**Finding the biaxial strain in the (010) plane that gives TaWMo4P6 (Pmm2) a chosen volume per atom**

Here the biaxial strain in the (010) plane serves as the setting to be tuned. The goal is a volume per atom of 14.55 Å³ for TaWMo4P6 (Pmm2), within 0.03 Å³, as calculated with PBEsol in VASP 6.6.1. The search is restricted to -1.6, -0.8, 0, +0.8 and +1.6 %, since runs are possible at these settings alone.

The search begins at 0 %, which gives 14.38 Å³.
The last result was too low. The correction follows from the fact that stretching a crystal usually gives it more volume. The next run was made at +0.8 %. This gave 14.53 Å³.
This result lies within the tolerance, so the search ends here.